In this part I wanted to find out at which biaxial strain in the (001) plane the band gap of SiO2 (Ima2) reaches 7.448 eV, within 0.006 eV. To answer this I ran calculations with HSEsol in VASP. All structures were taken from an earlier relaxation with PBEsol. I could only run the calculations at -1, 0, +1 and +2 %.

I began with a run at +2 %, which gave 7.342 eV. Since I had started at one end of the range and the result was too low, I could only move in one direction. I chose +1 % next, and it gave 7.431 eV. I had moved in the right direction but was still short of the target, so my next run was at 0 %, further along. The result was 7.459 eV. My search ended without a suitable setting. The target of 7.448 eV falls between the results of 0 % and +1 %, and since these are neighbours, there is nothing in between to try. The closest result is 7.459 eV, for 0 %. Interpolating linearly, I would expect the target at about +0.4 %.